## Zr (hcp): adjusting the biaxial strain in the (10-10) plane to reach a given maximum zone-centre phonon frequency without LO shift

The task is to find the biaxial strain in the (10-10) plane at which Zr (hcp) has a maximum zone-centre phonon frequency without LO shift of 99.66 cm⁻¹, to within 1.00 cm⁻¹, using calculations with MACE-MPA-0 in MACE 0.3.16. Only 0, +1, +2 and +3 % are available as settings for the runs, and any answer must be chosen from among them.

A first run at 0 % gives a value of 108.11 cm⁻¹.

Since the first run already sat at an end of the range and came out too high, the search can only move the other way. +1 % gives 99.28 cm⁻¹. This result is within the tolerance, which completes the search.